**Finding the right minimum direct gap among crystals that contain gallium**

To find which of 14 crystals that contain gallium reached a minimum direct gap of 3.55 eV, within 0.10 eV, candidates were calculated singly with SCAN in GPAW. All crystal structures had been relaxed beforehand using PBEsol.

Each candidate's mean atomic mass was already available and is listed below.

| candidate | mean atomic mass (u) |
|---|---|
| YGa2InO6 (R3) | 44 |
| Al4Ga2As5P (P3m1) | 54 |
| Ga2InN3 (P6_3mc) | 49 |
| AlGaB2As4 (P-42m) | 52 |
| AlGa2N3 (P6_3mc) | 35 |
| K2GaAgF6 (Fm-3m) | 37 |
| Al2GaN3 (P3m1) | 28 |
| ScGaN2 (P3m1) | 36 |
| AlGaS3 (R32) | 39 |
| Ga2InP3 (I-4m2) | 58 |
| Ga2In4As3P3 (Cm) | 76 |
| ScAlGaN3 (P3m1) | 31 |
| GaAgSe2 (I-42d) | 84 |
| AlGaB2N4 (P-42m) | 22 |

This rule held for crystals that contain gallium in earlier results: those with a higher mean atomic mass mostly had a smaller minimum direct gap. It shaped the order of the search.

First came ScGaN2, and its minimum direct gap turned out to be 2.73 eV. The result fell short, so a crystal with a lower mean atomic mass came next. AlGaB2N4, at 22 u, gave 3.89 eV. A straight line through the last two results put the target at a mean atomic mass of about 26 u. Of the remaining candidates, Al2GaN3 came nearest, with 28 u, and it gave 3.55 eV. With that result, the search had found its crystal after three runs.